**Matching a set band gap within crystals that contain indium**

The task is to find, among 12 crystals that contain indium, the one with a band gap of 2.0 eV within 0.1 eV. Calculations with G0W0@PBE in VASP 6.6.1 treat the candidates one by one. The geometries rest on a prior relaxation with PBEsol, a different method from the one used for the values. Each candidate comes with a known mean atomic mass, given below.

```
candidate   structure  mean atomic mass (u)
LiInS2           P3m1                 46.47
NaInTe2        I4/mcm                 98.25
AlInSbP          Pmm2                 73.63
AlGaInAs3          Cm                 72.72
Ga5InAs3P3         Cm                 65.09
Sc3InN4        P4/mmm                 38.21
Sc2AlInN4       P-4m2                 35.97
Al3InAs2P2       Fmm2                 50.94
ScAlGaInS6         Cm                 44.88
Al3In2BN6          P1                 33.79
Al4GaInP6        P3m1                 39.86
Al5InAs4P2       Pmm2                 50.95
```

The search relies on a trend from earlier results for crystals that contain indium: where the mean atomic mass is higher, the band gap is mostly smaller.

The first candidate is Ga5InAs3P3. Its band gap is 1.4 eV. Since the value lies below the target, the search picks Al5InAs4P2, whose mean atomic mass of 50.95 u is lower. It gives 1.8 eV. The last two results, joined by a straight line, point to a mean atomic mass of about 43.88 u. ScAlGaInS6 (44.88 u) lies nearest and gives 2.8 eV. By a linear estimate, the target corresponds to a mean atomic mass of about 49.74 u. Of the candidates left, Al3InAs2P2 with 50.94 u comes closest and returns 1.8 eV. A linear estimate from the last two results places the target near a mean atomic mass of 49.73 u. The closest candidate left is LiInS2, at 46.47 u, which yields 2.0 eV. This crystal meets the target of 2.0 eV, so no further candidate follows.